To find the biaxial strain in the (0001) plane at which the mean nearest-neighbour distance of Li2NbBiO6 (R-3) comes to 2.0224 Å (within 0.0020 Å), I did a series of PBE calculations with VASP 6.6.1. Only 0, +1.5, +3 and +4.5 % are available as settings for these runs.

At 0 %, the first result was 1.9880 Å.

With the current value too low, and given that stretching a crystal usually moves its atoms apart, the sensible next step was +3 %. It produced 2.0220 Å. With that, the target of 2.0224 Å is met within the tolerance, and the search is done.